# Matching a required Debye temperature within a set of crystals of space group P-4m2

This record covers a search among 8 crystals of space group P-4m2 for a Debye temperature of 184.12 K within 30.00 K. The Debye temperature of each candidate was calculated individually, using rev-vdW-DF2 in CP2K.

Values of mean nearest-neighbour distance for all candidates, taken from previous calculations, were as follows.

| candidate | mean nearest-neighbour distance (Å) |
|---|---|
| GaInN2 | 2.0415 |
| Zn2SeS | 2.3921 |
| Cd2SeS | 2.6008 |
| GaAlN2 | 1.9209 |
| Hg2SeS | 2.6302 |
| SnC3 | 1.8181 |
| GeC3 | 1.7322 |
| SiC3 | 1.6969 |

The candidates were ordered using a trend found in earlier results for crystals of space group P-4m2: those with a larger mean nearest-neighbour distance mostly had a lower Debye temperature. The initial candidate, GaInN2, yielded a Debye temperature of 455.86 K. Since the value exceeded the target, Zn2SeS was chosen for its larger mean nearest-neighbour distance of 2.3921 Å. The result was 297.32 K. Too high. The next candidate, Cd2SeS, had a larger mean nearest-neighbour distance (2.6008 Å) and gave 187.98 K. This crystal matched the requirement, and the search ended after three runs.